**Which pressure gives Pt2Si (I4/mmm) the required lattice parameter a**

r2SCAN calculations in VASP locate the pressure that gives Pt2Si (I4/mmm) a lattice parameter a of 3.9483 Å, within 0.0020 Å. We can run calculations only at 0, 2.5, 5 and 7.5 GPa.

A first calculation at 7.5 GPa returns 3.9155 Å. The current result is too low, and pressure usually shortens the lattice parameters. The search therefore tries 5 GPa next and obtains 3.9257 Å. The straight line through the two latest runs hits the target at about −0.5 GPa. We take 0 GPa, the nearest setting, and obtain 3.9472 Å. This lies within the tolerance around the target of 3.9483 Å, so the search stops after three runs.

The following table collects all runs from this study in the order they were carried out.

\begin{tabular}{lr}
\hline
pressure (GPa) & a (Å) \\
\hline
7.5 & 3.9155 \\
5 & 3.9257 \\
0 & 3.9472 \\
\hline
\end{tabular}